**Finding the thickness of a film with (010) faces that gives Ge2TeS (Cm) its wanted surface energy**

We ask at which thickness of a film with (010) faces the surface energy of Ge2TeS (Cm) reaches 0.457 J/m², within 0.004 J/m², and answer this with calculations using PBEsol in PySCF 2.15.1. We restrict the runs to 6, 9.9, 13.9 and 17.9 Å, and no intermediate settings are computed.

Starting at 9.9 Å, we find 0.402 J/m². The value lies below the target. One run alone does not reveal the direction, so we try 13.9 Å next and obtain 0.385 J/m². The result moves away from the target. We turn to the other side, at 6 Å, and obtain 0.459 J/m². With this result inside the tolerance, the search concludes.